Finding the pressure that gives LiSbO2 (P3m1) a target density

Aim: find the pressure at which LiSbO2 (P3m1) has a density of 4.67 g/cm³, within 0.01 g/cm³, using PBE+D3(BJ) in VASP. Calculations can be done at 0, 1, 2 and 4 GPa and at no other settings.

Starting at 0 GPa gives 4.51 g/cm³. The value so far is too low. Since pressure raises the density, the next run uses 1 GPa, which gives 4.59 g/cm³. A straight line through the last two runs reaches the target at about 2.0 GPa. The nearest available setting, 2 GPa, gives 4.66 g/cm³. This meets the target of 4.67 g/cm³ within tolerance, and no further runs are needed.

The runs described above are listed below in the order they were made.

| pressure (GPa) | density (g/cm³) |
|---|---|
| 0 | 4.51 |
| 1 | 4.59 |
| 2 | 4.66 |